Mo4Te4Se3S (P3m1): finding the biaxial strain in the (0001) plane that gives the wanted volume per atom

The task: find the biaxial strain in the (0001) plane at which Mo4Te4Se3S (P3m1) has a volume per atom of 21.067 Å³, within 0.050 Å³. We use PET-OMat-S+D3(BJ) in UPET for each run. Keep the available settings in mind. They are -1.6, -0.8, 0, +0.8 and +1.6 %, and nothing in between.

Our first setting is 0 %. It gives 21.588 Å³.

With the value too high, we look to what we know: stretching a crystal usually gives it more volume. This points to −1.6 %, which gives 21.068 Å³. At −1.6 %, the value is 21.068 Å³. That meets the target of 21.067 Å³. It took two runs.